Calculations with PET-OMat-S+D3(BJ) in UPET are used to find at which biaxial strain in the (111) plane the basal-plane lattice thermal conductivity at 300 K of BaS (rock salt) equals 8.1 W/(m K), within 0.1 W/(m K). Calculations are available only at -1.5, -0.75, +0.75 and +1.5 %.

The search begins at +1.5 %, which gives 6.9 W/(m K). The search began at the end of the range of settings, where the result came out too low. This leaves settings on one side only. With +0.75 % the calculation gives 7.2 W/(m K).

A straight line through the last two runs reaches the target at about -1.50 %. The nearest available setting is -1.5 %, which gives 8.1 W/(m K). This meets the target: at -1.5 % the value is 8.1 W/(m K), close enough to 8.1 W/(m K). The search took three runs.

For reference, the runs are summarized below in the order in which they were performed.

| strain (%) | basal-plane lattice thermal conductivity at 300 K (W/(m K)) |
|---|---|
| 1.5 | 6.9 |
| 0.75 | 7.2 |
| -1.5 | 8.1 |